Question: which of these 10 crystals that contain aluminium reaches a density of 3.72 g/cm³, within 0.20 g/cm³? We answer it with LDA in VASP, one candidate per run.

The table below lists the known mean atomic mass of each candidate.

| candidate | structure | mean atomic mass (u) |
|---|---|---|
| LaAl2BiO6 | P4/nbm | 49.78 |
| Al2GaSb3 | Imm2 | 81.49 |
| ScAlInN3 | C2/m | 38.13 |
| AlOs2Mo | Heusler | 125.85 |
| AlAgSe2 | I-42d | 73.20 |
| Li5AlTeN2 | P4/mmm | 24.14 |
| Al6Sb2As3P | Pmm2 | 55.10 |
| AlGaIn2Sb3As | Pm | 95.82 |
| AlGaAsP | Pmm2 | 50.65 |
| Al2AsN | Pmn2_1 | 35.72 |

Earlier results for crystals that contain aluminium show a pattern. Those with a higher mean atomic mass mostly have a higher density. This guides our choice.

The first candidate is Al2GaSb3. The calculation gives 4.75 g/cm³. The result is too high. Next comes a crystal with a lower mean atomic mass. We take AlAgSe2 (73.20 u) and get 5.19 g/cm³. The result for AlAgSe2 moved away from the target. This goes against the rule of thumb. So the mean atomic mass is not all that counts. We continue the search. Since that is too high, we pick a crystal with a lower mean atomic mass, namely Al6Sb2As3P at 55.10 u. It gives 3.81 g/cm³. The search ends here, after three runs. This is the crystal we looked for.